### Target Fermi velocity of Sb (Pm-3m) and the corresponding pressure

For Sb (Pm-3m), the pressure that brings the Fermi velocity to 16.426 ×10⁵ m/s within 0.030 ×10⁵ m/s was sought through calculations with r2SCAN in VASP. No settings other than 0, 1.5, 3, 4.5 and 6 GPa can be used in the calculations.

The calculation at 0 GPa, the first of the series, gave 16.102 ×10⁵ m/s.

Since the first run, at the outermost setting, gave too low a value, only one direction was left open. Accordingly, 3 GPa was examined next, and 16.423 ×10⁵ m/s was obtained. The value agrees with the target of 16.426 ×10⁵ m/s within the tolerance, and the search was therefore stopped after two runs.